The ionisation energy of 12 films with (010) faces that contain oxygen is calculated one candidate at a time, with PBEsol in VASP, until one comes within 0.10 eV of 4.44 eV. Values of mean nearest-neighbour distance from earlier calculations are available for all candidates and are given below.

```
candidate        crystal structure                    film  mean nearest-neighbour distance (Å)
MgCd3O4(010)                  Amm2                   8.7 Å                               2.0460
Hf2In2O7(010)                 C2/m                   4.5 Å                               1.9790
ScIn2Cu3O6(010)               C2/m                  14.8 Å                               1.8950
NbGaO4(010)                   Cmmm                   6.7 Å                               1.9244
K2SCl2O5(010)                    –  11 Å, S at the surface                               1.7827
Mg5ZnO6(010)                  Cmmm                  12.7 Å                               2.0978
GeSnO4(010)                   Cmmm                  13.1 Å                               1.9330
La2MgTiO6(010)              P2_1/c                   8.4 Å                               2.0169
Sr2PdO3(010)                  Immm                   8.0 Å                               2.1510
NaMoO3F(010)                P2_1/m                   3.7 Å                               1.8667
TaNbO5(010)                 P2_1/m                   9.6 Å                               1.8841
Li2NbSbO6(010)                Amm2                  10.0 Å                               1.8924
```

In selecting candidates, use was made of the observation that films with (010) faces that contain oxygen with a larger mean nearest-neighbour distance mostly have a lower ionisation energy, according to earlier results.

The first calculation, for MgCd3O4(010), yields an ionisation energy of 5.41 eV.

The result lies above the target, so Mg5ZnO6(010), whose mean nearest-neighbour distance is larger at 2.0978 Å, is calculated next. It yields 4.36 eV.

Its value lies within the tolerance, and it is thus the crystal sought.